This search determines the biaxial strain in the (0001) plane that brings the density of MgZnHgS3 (P3m1) to 4.884 g/cm³, within 0.007 g/cm³. Calculations use PBEsol and are performed in VASP. Runs are available only at the following settings: -2.4, -1.6, -0.8 and 0 %.

The initial calculation at -0.8 % yields 4.834 g/cm³.
The current result is too low. It is known that stretching a crystal usually lowers its density. Accordingly, -1.6 % is chosen next. Result: 4.881 g/cm³.
The search is terminated: the tolerance is satisfied after two runs.